**Density of VRuO4 (Cmmm) as a function of strain along [001] under uniaxial stress**

The question is at which strain along [001] under uniaxial stress the density of VRuO4 (Cmmm) reaches 6.04 g/cm³, within 0.01 g/cm³. I answered it with vdW-DF-cx calculations in SIESTA. I can only run it at -2.4, -1.2, 0, +1.2 and +2.4 %.

At +2.4 %, the first result is 5.93 g/cm³. Right now the value is too low. Since stretching a crystal usually lowers its density, I moved to 0 %. The value there is 5.98 g/cm³. A linear estimate through the last two runs points to about -2.9 %. -2.4 % is the nearest setting available, and it gives 6.03 g/cm³. That is close enough to the target of 6.04 g/cm³, and I stopped there.

The table below lists every run in the order it was done.

```
strain (%)	density (g/cm³)
2.4	5.93
0	5.98
-2.4	6.03
```